We look for the biaxial strain in the (001) plane at which LaInO3 (Pnma) has a volume per atom of 13.898 Å³, within 0.020 Å³, using PET-MAD-S 1.6 in UPET. Only the settings -1, 0, +1 and +2 % are available for runs.

Our first run is at +1 %. It yields 14.177 Å³. The value so far is too high. Since stretching a crystal usually gives it more volume, the next run uses 0 %, which gives 14.038 Å³. A straight line through the last two runs reaches the target at about -1.0 %. The nearest available setting is -1 %, which gives 13.896 Å³. That is within the tolerance, which ends the search after three runs.